The question here is at which strain along [111] under uniaxial stress the minimum optical phonon frequency of Sc3SnB (Pm-3m) reaches 120.51 cm⁻¹, within 1.00 cm⁻¹. We answer it with PET-OMat-S calculations in UPET 0.3.1. Keep in mind that calculations can be run only at -2, -1, 0, +1 and +2 %, so the answer has to be one of these settings.

We start at 0 % and obtain 126.66 cm⁻¹. Too high so far. We need a second point to see the trend, and a run at -1 % gives 126.91 cm⁻¹. The direction was wrong. Going to the other side, to +2 %, gives 118.27 cm⁻¹. Following a straight line through the last two runs leads to roughly +1.2 %. The closest available setting, +1 %, yields 123.57 cm⁻¹. The search ends without a match. The target of 120.51 cm⁻¹ falls between the results for +1 % and +2 %, which are neighbours among the available settings, yet both miss it by more than the tolerance. Of the two, +2 % comes closest at 118.27 cm⁻¹. Interpolating linearly, the target would be reached at about +1.6 %.

The following table gathers the runs described so far, in the sequence in which they were made.

| strain (%) | min. optical phonon at Γ (cm⁻¹) |
|---|---|
| 0 | 126.66 |
| -1 | 126.91 |
| 2 | 118.27 |
| 1 | 123.57 |